I wanted to find the biaxial strain in the (001) plane at which Sc2GeTe2Se2 (I-4m2) has a volume per atom of 25.314 Å³, give or take 0.090 Å³, and used r2SCAN in VASP to get there. Runs are only possible at -2, -1, 0, +1 and +2 %, so I'll stick to those.

I started at -1 % and got 25.774 Å³. At this point the value is too high. Since stretching a crystal usually gives it more volume, I moved to -2 %, which gave 25.332 Å³. This is close enough to 25.314 Å³, so no further runs were needed.